For GaBSbAs (R3m), we vary the pressure until the volume per atom matches 18.3 Å³ to within 0.1 Å³, calculated with LDA in CP2K. No setting other than 0, 2.5, 5 and 7.5 GPa can be sampled.

The search begins at 0 GPa, with a result of 19.2 Å³.
2.5 GPa is chosen next because the value is too high and pressure lowers the volume per atom. This run gives 18.5 Å³.
Right direction, insufficient step: we continue to 7.5 GPa and obtain 17.5 Å³.
The runs at 2.5 GPa and 7.5 GPa enclose the target. An intermediate run at 5 GPa returns 17.9 Å³.
No available setting meets the tolerance. The target 18.3 Å³ falls between the results for 2.5 GPa and 5 GPa, of which 2.5 GPa comes closest at 18.5 Å³, and a straight line between them reaches the target near 3.3 GPa.